### Finding the biaxial strain in the (0001) plane that gives TiSe2 (CdI2 type) a desired mean nearest-neighbour distance

This section seeks the biaxial strain in the (0001) plane at which TiSe2 (CdI2 type) attains a mean nearest-neighbour distance of 2.5183 Å, to within 0.0010 Å, using PBE+D3(BJ) as implemented in GPAW. Calculations are available only at -3.6, -2.4, -1.2 and 0 %, so the answer can be given only in terms of these settings.

The search begins at 0 %, where the calculation yields 2.5410 Å.

It is established that stretching a crystal usually moves its atoms apart. As the value found up to this point is too high, the search continued at -2.4 %, where the calculation gave 2.5259 Å.

Drawing a straight line through the two most recent runs places the target at roughly -3.6 %, so the next run is made at the nearest available setting, -3.6 %, and gives 2.5189 Å.

With this value inside the tolerance, the search is complete, having taken three runs in total.